In-plane stress of Sc2Ge2Te5 (P-3m1) as a function of biaxial strain in the (0001) plane

We search for the biaxial strain in the (0001) plane that brings the in-plane stress of Sc2Ge2Te5 (P-3m1) to -1.1 GPa within 0.2 GPa, using rev-vdW-DF2 in VASP. The setup permits calculations at -2.4, -1.2, +1.2 and +2.4 % and at no other settings.

The first run, at +1.2 %, gives 1.0 GPa. The current result is too high, and more stretching needs more tensile stress. The search therefore tries -2.4 % next and obtains -2.2 GPa. A linear estimate from the last two results points to roughly -1.2 %, so the next run goes to -1.2 %, the closest available setting, and returns -1.0 GPa. This lies within the tolerance around the target of -1.1 GPa, so the search stops after three runs.